# Identifying, among crystals of space group R-3m, a crystal of given minimum direct gap

This search looks for a crystal with a minimum direct gap of 3.1 eV, within 0.1 eV, among 8 crystals of space group R-3m. Each candidate is calculated separately with HSE06 as implemented in VASP. The crystal structures had been relaxed beforehand with PBEsol.

Known values of the mean atomic mass are available for all candidates and are given in the following table.

| candidate | mean atomic mass (u) |
|---|---|
| CsInS2 | 78.0 |
| Ba2NCl | 81.0 |
| SiGe5N8 | 35.9 |
| GaAgO2 | 52.4 |
| Mg3ZnGe2O8 | 29.4 |
| NaAlO2 | 20.5 |
| ScInN2 | 46.9 |
| Na6BiP | 47.2 |

The selection relies on a trend seen in earlier results for crystals of space group R-3m: a higher mean atomic mass mostly accompanies a smaller minimum direct gap.

The first calculation, for Ba2NCl, gives 1.9 eV.

As the result lies below the target, CsInS2 is chosen next for its lower mean atomic mass of 78.0 u. It yields 3.1 eV.

With this result the target of 3.1 eV is met within the tolerance, and the search among the crystals ends here.